The target is a mean nearest-neighbour distance of 2.6943 Å for ZnGaInTe4 (I-4), with a tolerance of 0.0020 Å. We vary the biaxial strain in the (001) plane and calculate each setting with PET-OMat-S in UPET. Only the settings -3, -1.5, 0, +1.5 and +3 % can be computed, and the search is restricted to these values.

The first run, at 0 %, gives 2.7077 Å.

The result so far is too high, and stretching a crystal usually moves its atoms apart. On that basis the search continues with -1.5 %, which returns 2.6937 Å.

With this result inside the tolerance, the search is complete. It took two runs in total.